## Adjusting the pressure to set the mean nearest-neighbour distance of HfS2 (CdI2 type)

Calculations at the r2SCAN+rVV10 level in VASP were used to locate the pressure at which HfS2 (CdI2 type) attains a mean nearest-neighbour distance of 2.515 Å, to within 0.002 Å. Runs can be carried out only at 0, 2, 4 and 8 GPa, with no intermediate settings.

Starting at 2 GPa, we obtain 2.526 Å. With the current value too high, the choice of the next setting follows from the fact that pressure usually brings the atoms closer together. Accordingly, 8 GPa is calculated next and yields 2.498 Å.

From a straight line through the last two points, the target should lie at roughly 4.4 GPa. The run at 4 GPa, the nearest setting available, yields 2.516 Å. This agrees with the target of 2.515 Å within the tolerance, and the search therefore ends here.